The aim is to find, among 10 crystals of space group P4/mmm, one with a Fermi velocity of 9.461 ×10⁵ m/s (tolerance 0.200 ×10⁵ m/s). Each candidate is calculated in turn with LDA in GPAW. Geometries come from an earlier relaxation with PBE. Known beforehand for each candidate is its mean atomic mass:

```
candidate  mean atomic mass (u)
Al2CoPt                   76.99
TaWC2                     97.20
Zn2PdPt                  108.06
HfCrN2                    64.62
CuAu                     130.26
CoNiB2                    34.81
TaAlCo2                   81.45
TiCrN2                    31.97
ZrCrN2                    42.81
GaAgTeSe                  96.04
```

For crystals of space group P4/mmm, previous results show a trend: higher mean atomic mass, mostly higher Fermi velocity. The choice of candidates follows it.

The calculated Fermi velocity of ZrCrN2, the first candidate, is 5.339 ×10⁵ m/s.

Too low. Moving to a higher mean atomic mass, I ran Zn2PdPt (mean atomic mass 108.06 u) and got 7.761 ×10⁵ m/s.

The result is too low. CuAu, whose mean atomic mass is 130.26 u and so higher, gives 9.373 ×10⁵ m/s.

That is close enough to 9.461 ×10⁵ m/s to be within the tolerance, so this crystal is the one sought.